The goal here is to find the biaxial strain in the (001) plane at which CoNi6PtSi8 (Pm) has a volume per atom of 11.964 Å³, within 0.020 Å³. We answer this with PBEsol, using VASP. The runs can only be made at the following settings: -3, -2, -1 and 0 %.

The first run, at -1 %, gives 12.056 Å³.

At this point the value is too high. It is known that stretching a crystal usually gives it more volume, so the search moves to -3 %. The result there is 11.856 Å³.

The last two runs define a straight line, which crosses the target at about -1.9 %. At -2 %, the nearest available setting, the result is 11.959 Å³.

Since this is close enough to 11.964 Å³, the search is complete.